The task is to find which of 12 crystals with the rock-salt structure has a maximum zone-centre phonon frequency without LO shift of 83.30 cm⁻¹, within 9.00 cm⁻¹. The maximum zone-centre phonon frequency without LO shift is calculated for one candidate at a time, with LDA in SIESTA 5.4.2. For each candidate, the bulk modulus is already known from previous calculations. The table collects these values.

| candidate | bulk modulus (GPa) |
|---|---|
| InAs | 76 |
| LiCl | 43 |
| AlAs | 86 |
| SnBi | 58 |
| SnTe | 52 |
| TiGe | 128 |
| SnP | 83 |
| InSe | 61 |
| SnAs | 74 |
| MgSe | 68 |
| SnSb | 63 |
| MgO | 161 |

The choice of candidates is guided by earlier results. For crystals with the rock-salt structure, those with a higher bulk modulus mostly have a higher maximum zone-centre phonon frequency without LO shift. The search starts with AlAs. The result is 194.25 cm⁻¹. The result is too high. So the search turns to a lower bulk modulus. The choice is SnTe, at 52 GPa. Its result is 39.04 cm⁻¹. Too low a value calls for a higher bulk modulus. The next candidate is MgSe, at 68 GPa. The result is 202.28 cm⁻¹. A linear estimate from the last two results gives a bulk modulus of about 56 GPa. The closest remaining candidate is SnBi, with 58 GPa. Its result is 83.46 cm⁻¹. This value is close enough to the target. No further crystal is checked.